## The biaxial strain in the (100) plane required for a given volume per atom of Si2GeO6 (C222)

Calculations with CHGNet 0.3.0 in the chgnet package are used to find the biaxial strain in the (100) plane at which the volume per atom of Si2GeO6 (C222) comes to 14.70 Å³, allowing a deviation of 0.04 Å³. Calculations can be performed only at the following settings: -3, -1.5, 0, +1.5 and +3 %.

The initial run is made at +1.5 %. It gives 15.13 Å³. The value obtained so far is too high. Since stretching a crystal usually gives it more volume, the next run is made at -1.5 %, which gives 14.69 Å³. This result agrees with the target of 14.70 Å³ within the tolerance, and the search ends after two runs.